At which thickness of a film with (10-10) faces does the mean nearest-neighbour distance of GeTe (NiAs type) reach 2.859 Å, within 0.004 Å? This is answered by calculations with SevenNet-0 in SevenNet. Calculations are available only at the following settings: 7.4, 11, 14.7 and 18.4 Å.

A first calculation at 11 Å gives 2.910 Å. With the value above the target and no trend yet known, the next run is at 14.7 Å. It yields 2.915 Å. The result moved in the wrong direction. A run at 7.4 Å, on the other side, gives 2.862 Å. This agrees with the target of 2.859 Å to within the tolerance, which ends the search after three runs.